Take HfGeSnC (R3m). We change its pressure until the lattice parameter c is 20.876 Å, within 0.002 Å. The calculations are PBEsol, done in GPAW. Nothing between the listed points is computed. The available settings are 0, 1, 2 and 3 GPa.

First try: 2 GPa. That gives 20.883 Å. Too high. With only one point, the direction is unclear. A second run at 3 GPa gives 20.895 Å. Use the last two points for a linear estimate. That gives about 1.4 GPa. The available setting nearest to it is 1 GPa, with 20.877 Å. That result falls inside the tolerance. The search ends here, with three runs in total.